Using TASK in VASP, I went through 13 crystals that contain cadmium one at a time to find one with a band gap of 1.62 eV, allowing 0.06 eV. All structures had been relaxed with HSE06 first, and the calculations here were done on those.

I already had the mean atomic mass for all candidates:

```
candidate        structure  mean atomic mass (u)
Cd4HgTe4Se             R3m                123.96
CdGeN2              Pna2_1                 53.26
AlCdNO              Pmc2_1                 42.35
Al3GaCd4As4S4          R3m                 64.26
CdS            zinc blende                 72.23
CdTe           zinc blende                120.00
Cd2SnO4               Pbam                 58.22
BeCd4Te4Se             R3m                104.80
CdS               wurtzite                 72.23
ZnCdSi2As4             I-4                 66.71
ZnCd4Te4Se             R3m                110.44
BeCdSi2As4             I-4                 59.66
CdPb4Te5              C2/m                157.92
```

Among crystals that contain cadmium, earlier results showed mean atomic mass and band gap mostly moving in opposite directions: a higher mean atomic mass usually meant a smaller band gap. This guided the choice.

The first candidate was Cd2SnO4, and its band gap came out as 2.00 eV.

The result was above the target, so the next candidate needed a higher mean atomic mass. I chose CdS (zinc blende) (72.23 u), which gave 2.60 eV.

The step to CdS (zinc blende) led away from the target, against expectation, so the mean atomic mass did not tell the whole story. The search continued. Since the value was too high, I went for Cd4HgTe4Se, with a higher mean atomic mass of 123.96 u. It came out at 0.93 eV.

A linear estimate from the previous two results put the target at a mean atomic mass near 102.59 u. Next was BeCd4Te4Se, whose mean atomic mass of 104.80 u was the closest left, and it came out at 1.79 eV.

Joining the last two results with a straight line gave about 108.59 u for the mean atomic mass needed. I picked ZnCd4Te4Se (110.44 u), the nearest one left, and got 1.65 eV.

The result was within the tolerance, so the search among the crystals ended here after five runs.